Target: maximum atomic spin moment of 1.8 μB, tolerance 0.1 μB, among 10 films with (001) faces that contain palladium. Maximum atomic spin moment is computed per candidate, using PBE in FLEUR. All structures were relaxed with PBEsol before these calculations. For each candidate, density of states near the Fermi level is already known from earlier calculations:

| candidate | film | DOS within 0.2 eV of the Fermi level (states/eV per atom) |
|---|---|---|
| Co2Pd3(001) | 10 Å, Co at the surface | 1.2 |
| Fe2Co4Pd3(001) | 12 Å, Fe at the surface | 1.2 |
| CoPd(001) | 9 Å, Pd at the surface | 1.2 |
| Co2Pd(001) | 12 Å, Co at the surface | 1.1 |
| Co2PdIr(001) | 9 Å, Ir at the surface | 1.4 |
| Co4Ni2Pd3(001) | 12 Å, Ni at the surface | 1.4 |
| Mn2Co4Pd3(001) | 12 Å, Mn at the surface | 0.9 |
| Co2PdPt(001) | 9 Å, Pt at the surface | 1.1 |
| Ni4Pd2Pt3(001) | 12 Å, Pd at the surface | 1.5 |
| Co2PdRh(001) | 9 Å, Rh at the surface | 1.2 |

Guide for the selection: in earlier results for films with (001) faces that contain palladium, densities of states near the Fermi level and maximum atomic spin moments mostly move in opposite directions.

Starting point Ni4Pd2Pt3(001), result 0.7 μB. This lies below the target. A crystal with a lower density of states near the Fermi level is tried next: Co2Pd3(001), at 1.2 states/eV per atom. The result is 2.1 μB. Result too high. Next candidate Co2PdIr(001), density of states near the Fermi level 1.4 states/eV per atom, higher than before. Result 1.9 μB. This crystal meets the target within tolerance. The search stops here.